For La2Ti3Ag2O10 (I4/mmm), the pressure giving a volume per atom of 11.219 Å³ within 0.030 Å³ is located with LDA calculations in CP2K 2026.2. Runs are restricted to 0, 2.5, 5, 7.5 and 10 GPa, and no other settings can be used.

A first run is made at 0 GPa, giving 11.876 Å³.

It is known that pressure lowers the volume per atom. With the current value too high, 5 GPa was therefore chosen next, and 11.514 Å³ was obtained.

A linear estimate from the last two runs puts the target near 9.1 GPa. At 10 GPa, the closest setting available, 11.219 Å³ is obtained.

This is within the tolerance, and the search ends.

A complete list of the runs, in chronological order, is given below.

| pressure (GPa) | volume per atom (Å³) |
|---|---|
| 0 | 11.876 |
| 5 | 11.514 |
| 10 | 11.219 |